**The mean nearest-neighbour distance of WMoSe2S2 (single layer) as a function of the biaxial strain in its plane**

To determine the biaxial strain in its plane at which WMoSe2S2 (single layer) attains a mean nearest-neighbour distance of 2.4597 Å, within 0.0007 Å, a series of PBE calculations was carried out in Quantum ESPRESSO. Only the settings -0.8, 0, +0.8 and +1.6 % can be examined, as the runs are restricted to these values.

The first calculation, at −0.8 %, gives 2.4503 Å.

Because stretching a crystal usually moves its atoms apart, a result that is too low points to the side of the range where +0.8 % lies, and the run at that setting gave 2.4594 Å.

This lies within the tolerance, and the search ended there.